This search looked for a crystal among 11 crystals of space group P-3m1 whose density of states near the Fermi level was 0.192 states/eV per atom to within 0.020 states/eV per atom. Each candidate was calculated separately with rev-vdW-DF2 in Quantum ESPRESSO 7.5. The candidates and their known mean atomic mass were as follows.

| candidate | mean atomic mass (u) |
|---|---|
| GaCI | 70 |
| TiTaTe4 | 123 |
| TiPdTe4 | 111 |
| Ge2Sb2Te5 | 114 |
| NbPt2Se6 | 106 |
| BSbAs2 | 71 |
| TiMo2Se4S2 | 69 |
| SiGeC | 38 |
| TiTaS4 | 60 |
| ZrTaTe4 | 130 |
| TiTaSe4 | 91 |

In earlier results for crystals of space group P-3m1, a higher density of states near the Fermi level was mostly found where the mean atomic mass was higher. This trend guided the search.

1. TiMo2Se4S2 was calculated first and gave 0.368 states/eV per atom.
2. To bring the value down toward the target, SiGeC was taken next for its lower mean atomic mass of 38 u. The result was 0.188 states/eV per atom.

With a result within the tolerance around the target of 0.192 states/eV per atom, this crystal was taken as the match after two runs.